Problem: determine the strain along [1-100] under uniaxial stress that gives Sn3PO4F3 (R3) a volume per atom of 18.73 Å³ ± 0.01 Å³. Method: MACE-MPA-0, as run in MACE. For this question, the available settings are -0.8, 0, +0.8 and +1.6 % only.

A first calculation at 0 % gives 18.67 Å³. So far the value is too low. It is known that stretching a crystal usually gives it more volume. The search therefore moves to +0.8 %, with the result 18.73 Å³. The result lies within the tolerance of the target value, and the search stops after two runs.